### LaYAl2O6 (I-42m): locating a target volume per atom as a function of share of Al replaced by Sc

The share of Al replaced by Sc at which the volume per atom of LaYAl2O6 (I-42m) reaches 11.47 Å³, within 0.10 Å³, is determined from PBEsol calculations performed with VASP. Runs could be performed at 0, 25, 50, 75 and 100 % only.

A value of 10.94 Å³ results from the initial calculation at 25 %. As this value lies below the target and the direction of change is not yet known, a second run is performed at 0 %, giving 10.42 Å³.

A straight line through the last two runs reaches the target at about 50 %. The nearest available setting, 50 %, gives 11.45 Å³. This result is within the tolerance, so the search was concluded.